Adjusting share of Al replaced by Pb to reach a target distance to the site's neighbours for Al2GaAsP2 (I-4m2)

At which share of Al replaced by Pb does the distance to the site's neighbours of Al2GaAsP2 (I-4m2) equal 2.505 Å, within 0.050 Å? PET-OMat-S calculations in UPET are used to answer this. Runs are available at 0, 5.56, 10 and 25 % and at no intermediate or further settings.

The first calculation is done at 25 % and gives 2.735 Å.

With the first run at the edge of the range giving too high a value, the search could only move in one direction. 10 % was therefore used next and gave 2.681 Å.

Continuing in the same direction to 5.56 % gives 2.652 Å, as the previous step was too short.

The last step went in the right direction but not far enough, so the next run is at 0 %. It gives 2.425 Å.

The results for the neighbouring settings 0 % and 5.56 % enclose 2.505 Å, but both miss it by more than the tolerance. The search therefore finds no suitable setting. The closest value is 2.425 Å for 0 %, and a straight line between the two results gives about 2.0 %.